Objective: find the strain along [0001] under uniaxial stress at which the minimum direct gap of InAlN2 (P3m1) reaches 1.176 eV, within 0.008 eV. Method: LDA calculations in Quantum ESPRESSO 7.5. The accessible settings are limited to -1, -0.5, 0, +0.5 and +1 %.

At +1 %, the first result is 1.050 eV. Result of the first run, made at an extreme setting: too low. This leaves settings on one side only. +0.5 % is run next and gives 1.094 eV. By a linear estimate, the target lies at about -0.43 %. Running at the nearest available setting, -0.5 %, gives 1.177 eV. This satisfies the tolerance, so no further runs are needed. Total: three runs.